The question is at which biaxial strain in the (0001) plane the in-plane stress of TiHgB2O6 (R-3) reaches 4.21 GPa, within 0.40 GPa. Calculations with PBE in CP2K provide the answer. Calculations are available only at -1.5, -0.75, +0.75 and +1.5 %, so the search is confined to these settings.

The search begins at -1.5 %, where the value is -3.95 GPa.

It is known that more stretching needs more tensile stress. As the result so far was too low, the search continued with -0.75 %, yielding -2.01 GPa.

A straight line through the last two results reaches the target at about +1.65 %. The nearest available setting is +1.5 %, which gives 4.03 GPa.

That result falls within the tolerance, which brought the search to an end.